For MgCdSe2 (P3m1), the question is which thickness of a film with (11-20) faces gives a minimum direct gap of 2.529 eV within 0.030 eV. Each run is a PBEsol calculation in GPAW. The entries for this crystal cover 4.3, 6.4, 8.5 and 10.7 Å and no other settings.

At 6.4 Å, the starting point, the result is 2.175 eV. Below target, direction unknown: a run at 4.3 Å gives 2.530 eV. This is within the tolerance of the target, and the search ends after two runs.